**Computational screening of crystals of space group Cmm2 that contain oxygen by minimum direct gap**

The aim is a minimum direct gap of 2.0 eV (within 0.1 eV) among 10 crystals of space group Cmm2 that contain oxygen. PBE calculations in SIESTA treat one candidate at a time. The table below lists the known mean atomic mass of every candidate.

```
candidate   mean atomic mass (u)
ZrHf2SiO8                   50.4
ZrHf2TiO8                   52.0
ZrHf2Pb3O9                  80.9
Hf2TiSiO8                   46.7
SiGeSn2O8                   38.8
Hf2SiSnO8                   52.6
Hf2SiGeO8                   48.8
Ba3ZrTi2O9                  49.5
ZrTi2Pb3O9                  63.5
ZrSn2Pb3O9                  72.9
```

Guided by earlier results for crystals of space group Cmm2 that contain oxygen, in which a higher mean atomic mass mostly accompanies a larger minimum direct gap, the search picks candidates accordingly.

1. The first candidate, Ba3ZrTi2O9, gives a minimum direct gap of 2.3 eV.
2. Since the value is too high, SiGeSn2O8 is tried next, having a lower mean atomic mass of 38.8 u. It yields 0.7 eV.
3. The linear estimate for mean atomic mass is about 47.5 u. Of the remaining candidates, Hf2TiSiO8 (46.7 u) is nearest and returns 2.0 eV.

This identifies the crystal sought, which concludes the search.